This search looks among 13 crystals of space group P4mm for one whose formation energy is -3.272 eV/atom within 0.100 eV/atom, calculating candidates one by one with MACE-MPA-0 in MACE.

Earlier calculations provide the mean nearest-neighbour distance for every candidate, as summarised below.

| candidate | mean nearest-neighbour distance (Å) |
|---|---|
| KTaAl2O6 | 1.983 |
| SrTi2PbO6 | 2.043 |
| Zr2HfTiN4 | 2.195 |
| Ti3CoRuMo | 2.649 |
| Fe3CoPt | 2.530 |
| MnNi9PtRu | 2.533 |
| Ni2PdPt | 2.551 |
| ScMnBC | 1.862 |
| HfAlCoRh | 2.618 |
| CaTiO3 | 1.964 |
| GaAgTeSe | 2.968 |
| KIn2PC | 2.537 |
| Mn2Al2GaGe | 2.535 |

For crystals of space group P4mm, earlier results indicate that the formation energy is mostly higher where the mean nearest-neighbour distance is larger, and the search made use of this.

The first candidate is Ti3CoRuMo, whose formation energy comes out as -0.426 eV/atom. Since the result lies above the target, we turn to a crystal with a smaller mean nearest-neighbour distance, namely CaTiO3 (1.964 Å), which yields -3.257 eV/atom. The search thus ends with this crystal as the one that was sought.